**Target elastic constant C44 among crystals of three elements**

Which of 12 crystals of three elements has an elastic constant C44 of 44.2 GPa, within 4.0 GPa? Candidates are calculated one at a time with PET-OMat-S in UPET 0.3.1. Earlier calculations give the volume per atom of each candidate:

| candidate | volume per atom (Å³) |
|---|---|
| VMn5Co4 (P4/mmm) | 11.8 |
| LaAuSb2 (P4/nmm) | 26.5 |
| Al5RhW2 (P4/mmm) | 15.1 |
| LaMo2B2 (I4/mmm) | 16.0 |
| ZrHgIr4 (F-43m) | 17.1 |
| MnFe2Pt5 (I4/mmm) | 14.6 |
| Hg3SeS2 (I-4m2) | 28.2 |
| NbMoGe4 (P4/mmm) | 16.0 |
| Ta2NbRu3 (P4/mmm) | 16.2 |
| TaRuN (P4/nmm) | 12.2 |
| CoNi2Pd2 (I4mm) | 12.7 |
| Ti6GaSn (P-6m2) | 17.3 |

Among crystals of three elements, earlier results show that a larger volume per atom mostly goes with a lower elastic constant C44. This guides the choice of candidates. The first candidate is Al5RhW2, with an elastic constant C44 of 71.6 GPa. To lower the result, Ti6GaSn is tried, with a larger volume per atom of 17.3 Å³. It gives 46.0 GPa. The crystal therefore meets the target 44.2 GPa, which completes the search.